### Which of the crystals that contain carbon has the wanted density

Here the question is which of 15 crystals that contain carbon gives a density of 7.5 g/cm³. A deviation of 0.2 g/cm³ is allowed. The density is calculated candidate by candidate, using PBEsol in VASP 6.6.1. The mean atomic mass is already available for all candidates. The table gives it.

<table>
<tr><th>candidate</th><th>structure</th><th>mean atomic mass (u)</th></tr>
<tr><td>ZrTa2C3</td><td>Immm</td><td>82</td></tr>
<tr><td>Si5GePbC5</td><td>Cm</td><td>40</td></tr>
<tr><td>HfSiC2</td><td>Cm</td><td>58</td></tr>
<tr><td>TiNbC2</td><td>P-3m1</td><td>41</td></tr>
<tr><td>Fe2Co2BC</td><td>Pm</td><td>42</td></tr>
<tr><td>TaSi5SnC5</td><td>P3m1</td><td>42</td></tr>
<tr><td>Lu2C</td><td>R-3m</td><td>121</td></tr>
<tr><td>CuRuBC</td><td>Amm2</td><td>47</td></tr>
<tr><td>Si2GeSnC</td><td>Cm</td><td>52</td></tr>
<tr><td>ScTaInC</td><td>P6_3mc</td><td>88</td></tr>
<tr><td>Nb2WCN2</td><td>C2</td><td>68</td></tr>
<tr><td>In3Tl5C6</td><td>Pm</td><td>103</td></tr>
<tr><td>YScC3N6</td><td>Cm</td><td>23</td></tr>
<tr><td>Zr2CN</td><td>P-6m2</td><td>52</td></tr>
<tr><td>Cr3CN2</td><td>Immm</td><td>33</td></tr>
</table>

For crystals that contain carbon, earlier results link two properties. When the mean atomic mass is higher, the density is mostly higher. The search follows this trend. First comes ScTaInC. Its result is 9.0 g/cm³. The result is above the target. A crystal with a lower mean atomic mass is needed. Nb2WCN2 has a mean atomic mass of 68 u, and it gives 10.7 g/cm³. This step went the wrong way. Nb2WCN2 was chosen for its mean atomic mass, but the result moved away. The mean atomic mass alone does not decide. The search continues. To bring the value down, I chose Cr3CN2, whose mean atomic mass is lower at 33 u. Its result was 6.5 g/cm³. A linear estimate points to a mean atomic mass of roughly 41 u. Of the remaining crystals, TiNbC2 is closest, with 41 u. The calculation gives 6.2 g/cm³. TiNbC2 shows the limits of the guide. Its result is further from the target. The mean atomic mass does not explain everything. The search goes on. With the result below the target, the search moves to a higher mean atomic mass and takes HfSiC2 (58 u), which gives 7.4 g/cm³. This is the crystal we were looking for.